**Screening of films with (11-20) faces for a target value of electron affinity**

For 11 films with (11-20) faces, the task is to find one whose electron affinity equals 4.071 eV within 0.040 eV, by calculating the electron affinity of single candidates in GPAW 26.7.0 with PBE. Values of band gap from earlier calculations are given for all candidates in the following table.

| candidate | crystal structure | film | band gap (eV) |
|---|---|---|---|
| CdSiN2(11-20) | R3m | 9.5 Å | 0.3 |
| CdPbTeSe(11-20) | R3m | 8.7 Å | 1.6 |
| KSbO3(11-20) | R-3 | 11.0 Å | 2.3 |
| GeSn2Te2Se(11-20) | P3m1 | 4.3 Å | 0.9 |
| Al2InSb2As(11-20) | P3m1 | 4.4 Å | 1.5 |
| InAlSb2(11-20) | R3m | 6.8 Å | 0.2 |
| Si5C(11-20) | P3m1 | 3.6 Å | 0.6 |
| GeTe(11-20) | – | 13 Å, Ge at the surface | 0.7 |
| Hg2PBr(11-20) | R3m | 8.7 Å | 1.3 |
| InAuTeSe(11-20) | R3m | 9.1 Å | 0.7 |
| Mg2GeSe3(11-20) | P-3m1 | 3.9 Å | 2.1 |

Earlier results for films with (11-20) faces show that those with a larger band gap mostly have a smaller electron affinity. This is used to guide the choice of candidates.

1. A first calculation for KSbO3(11-20) gave an electron affinity of 3.977 eV.
2. To bring the value up, the next pick had a smaller band gap. It was Mg2GeSe3(11-20), whose band gap was 2.1 eV, and the result was 3.574 eV.
3. This step, with Mg2GeSe3(11-20), went the wrong way despite the rule of thumb, and the band gap alone clearly does not settle the matter. The search is continued. As the last result is too low, Al2InSb2As(11-20), with a smaller band gap (1.5 eV), was calculated next and gave 3.686 eV.
4. Being below the target, the result points to a smaller band gap. For GeSn2Te2Se(11-20) (band gap 0.9 eV), the calculation gave 3.837 eV.
5. As the last result is too low, GeTe(11-20), with a smaller band gap (0.7 eV), was calculated next and gave 4.095 eV.

The target of 4.071 eV is thereby met within the tolerance, and this crystal is identified as the one sought.